We determine the pressure at which the lattice parameter a of Hg3AsSe4I (P6_3mc) reaches 7.6235 Å within 0.0060 Å, using PBEsol calculations in VASP 6.6.1. Calculations are available only at the following settings: 0, 1.5, 3 and 4.5 GPa.

The search starts at 0 GPa, giving 7.7420 Å.
The current value is too high. Since pressure usually shortens the lattice parameters, the next run uses 1.5 GPa and gives 7.6985 Å.
The linear estimate is 4.1 GPa. The nearest setting, 4.5 GPa, is calculated next and gives 7.6201 Å.
As this is within tolerance of the target value, no further runs are needed.